The target is an effective electron mass of 0.58 mₑ, with a tolerance of 0.02 mₑ, among 10 crystals of four elements. Each candidate is calculated separately with AM05 in Quantum ESPRESSO. Before these calculations, the structures had been relaxed with LDA. Earlier calculations already provide the band gap of all candidates:

| candidate | band gap (eV) |
|---|---|
| Hf3TiSi2C6 (P31m) | 0.54 |
| MgZn4SeS4 (R3m) | 1.76 |
| Cs2NaBiF6 (Fm-3m) | 4.99 |
| RbKH4N2 (Pm) | 2.37 |
| Li2TaSbO6 (R3) | 3.27 |
| Li2SiGeO5 (Cc) | 4.41 |
| KTlH4N2 (Pm) | 0.83 |
| Cs2NaAlF6 (Fm-3m) | 7.55 |
| AlGa4As3P2 (R3m) | 1.02 |
| KNaH4N2 (Pm) | 2.15 |

In earlier results for crystals of four elements, the band gap and the effective electron mass mostly rise together. A larger band gap therefore points to a larger effective electron mass, and that guides the choice.

1. The first candidate is KTlH4N2, with an effective electron mass of 0.49 mₑ.
2. The last result lies below the target. Going to a larger band gap, the choice is MgZn4SeS4 with 1.76 eV, giving 0.18 mₑ.
3. The value for MgZn4SeS4 went away from the target despite its band gap, so that property alone does not settle it. The search goes on from here. To bring the value up, the next candidate has a larger band gap: Li2SiGeO5 (4.41 eV). The result is 0.57 mₑ.

That result is within the tolerance of the target, so this is the crystal the search was after.